**Finding the pressure that gives TiNi2WSi4 (P2/m) the wanted lattice parameter c**

I want to know at what pressure the lattice parameter c of TiNi2WSi4 (P2/m) comes to 6.9446 Å, within 0.0050 Å, and I determine this from PBE calculations run in the unnamed plane-wave code. I can run the calculation at 0, 2, 4 and 8 GPa and at no other setting.

Starting point: 0 GPa, with a result of 6.9686 Å.
The value so far is too high. Since pressure usually shortens the lattice parameters, I moved to 2 GPa, which gave 6.9433 Å.
This is close enough to the target of 6.9446 Å, and the search ends after two runs.